Calculations with rVV10, run in the unnamed code, are used to find the pressure that gives SnTe (Pnma) a lattice parameter a of 12.3489 Å within 0.0300 Å. Calculations are possible at 0, 1, 2, 3 and 4 GPa and at no other settings.

The initial run at 3 GPa gives a value of 12.1247 Å. It is known that pressure usually shortens the lattice parameters. With the current value too low, this points to 2 GPa as the next setting, which gives 12.2288 Å.

From a straight line through the last two points, about 0.8 GPa is expected to meet the target. The nearest setting is 1 GPa, and it gives 12.3658 Å. This agrees with the target of 12.3489 Å within the tolerance. The search stops.